The aim is to find the biaxial strain in the (0001) plane at which the volume per atom of Cu3Ge (P-6m2) reaches 12.87 Å³, within 0.02 Å³. This is determined by calculations with PBEsol in VASP. The set of admissible settings is restricted to -1.5, -0.75, 0, +0.75 and +1.5 %.

The first run, at 0 %, gives 12.76 Å³. With the value too low, the relation that stretching a crystal usually gives it more volume determines the side on which to continue. The run at +0.75 % returns 12.87 Å³. This value agrees with the target of 12.87 Å³ within the tolerance, so no further run is required.